Ge (diamond): finding the biaxial strain in the (111) plane that gives a chosen mean nearest-neighbour distance

Which biaxial strain in the (111) plane puts the mean nearest-neighbour distance of Ge (diamond) at 2.4840 Å, within 0.0020 Å? Calculations with PET-OMat-S in UPET settle it. Runs are only available at -1.6, -0.8, 0, +0.8 and +1.6 %.

I started at 0 % and got 2.4973 Å. Stretching a crystal usually moves its atoms apart. With the current value too high, that points to −0.8 %, and the run there gives 2.4836 Å. Close enough to 2.4840 Å, so that ends the search after two runs. For exactly 2.4840 Å, interpolation gives about −0.777 %.